Which of 14 crystals of three elements has a band gap of 2.13 eV, within 0.10 eV? To find out, I calculated the band gap of the candidates one at a time with BLYP in SIESTA. The crystal structures had been relaxed beforehand with r2SCAN. The known values of mean atomic mass for the candidates are these:

```
candidate         structure  mean atomic mass (u)
Si3SnO8                Cmmm                 27.58
Al6CuPt              P4/mmm                 52.56
NaNbO3                  R3c                 32.78
LaAlO3     cubic perovskite                 42.78
Sc3HfCu8                R3m                 68.48
CuAg3Br4              Pm-3m                 88.35
Al5GaN6              P4/mmm                 24.06
V3CN2                  C2/m                 32.14
WMoS6                P4/mmm                 59.02
Al6CuIr               P-6m2                 52.21
TaVO5                  Pnma                 44.56
Al2Cu5Pt               R-3m                 70.85
SnSiO4                P-3m1                 35.13
PbTiO3     cubic perovskite                 60.61
```

To choose the next candidate, I relied on earlier results for crystals of three elements: those with a higher mean atomic mass mostly show a smaller band gap. I began with NaNbO3, whose band gap came out as 2.83 eV. Since this exceeds the target, I turned to a crystal with a higher mean atomic mass, namely LaAlO3 (42.78 u), and obtained 3.68 eV. With LaAlO3 the result moved the wrong way, contrary to expectation from the mean atomic mass. Other factors evidently play a part, and I carried on with the search. As the value was too high, I moved to PbTiO3, whose mean atomic mass of 60.61 u is higher. It gave 1.71 eV. A straight line through the last two results puts the target at a mean atomic mass of about 56.81 u. Of the candidates left, WMoS6 comes nearest, at 59.02 u, and it gave 0.00 eV. The value for WMoS6 departed from the target rather than approaching it. The mean atomic mass therefore cannot be all that matters, but the search continued. To bring the value up, the next crystal needed a lower mean atomic mass. I took TaVO5, with 44.56 u, and the result was 2.13 eV. That result identifies the crystal I was looking for, and no further candidates were examined.